The question addressed here is which share of Mg replaced by Ca yields a volume per atom of 27.417 Å³ for MgSe (zinc blende), within 0.400 Å³. It is answered by PBEsol calculations in the unnamed plane-wave code. Runs are possible at 0, 16.7, 66.7, 83.3 and 100 % only, and no other settings were considered.

The search is started at 0 %, which yields 26.159 Å³. Since the value at the extreme setting used first was too low, the search was continued on the only remaining side, with 16.7 %. A value of 27.415 Å³ was obtained. The result therefore agrees with the target of 27.417 Å³ within the tolerance, so no further runs were made. In total, two runs were required.